What we want is the biaxial strain in the (0001) plane at which ZrHfS4 (P-3m1) has a minimum direct gap of 2.33 eV, give or take 0.01 eV. To find it, we run HSEsol calculations in VASP 6.6.1. One thing to keep in mind is that the structures were relaxed beforehand with a different method, PBE+D3(BJ). Our options for the calculation are -1.6, -0.8, 0, +0.8 and +1.6 %. Any answer has to be one of these.

Starting with −1.6 %, the result is 2.35 eV. Look at where we started: an end of the range, and the value was already too high. Only one direction is left, so we go to 0 %, which gives 2.23 eV. With the target somewhere between −1.6 % and 0 %, we pick −0.8 % between them, and the result is 2.29 eV. No available setting works. The target of 2.33 eV lies between the results for −1.6 % and −0.8 %, two neighbouring settings, yet both miss the tolerance. Of the two, −1.6 % is closest with 2.35 eV. Drawing a line between them, we would hit the target near −1.33 %.